The question was at which pressure the lattice parameter c of Al2In (I4/mmm) would reach 12.46 Å, within 0.03 Å. Calculations with LDA in SIESTA were used to answer it. Only the settings 0, 4, 8 and 12 GPa were open to calculation.

The first run, at 12 GPa, gave 11.95 Å. So far the result had been too low. It is known that pressure usually shortens the lattice parameters. The search therefore moved to 8 GPa, and this gave 12.08 Å. Moving further in the same direction, to 0 GPa, gave 12.47 Å, since the last step had not gone far enough. This lay within the tolerance of the target, and the search ended there after three runs.